The aim is to find the strain along [100] under uniaxial stress at which Ta2Nb2CN3 (Cm) has a volume per atom of 10.645 Å³, to within 0.008 Å³. Each trial setting is calculated with r2SCAN using VASP. Runs are available at -3, -2, -1 and 0 % and at no other settings.

Starting at -3 %, we get a result of 10.596 Å³. The value obtained so far is too low. Since stretching a crystal usually gives it more volume, the next run uses -2 %, which gives 10.646 Å³. With 10.646 Å³ at -2 %, the target is met, and the search ends after two runs.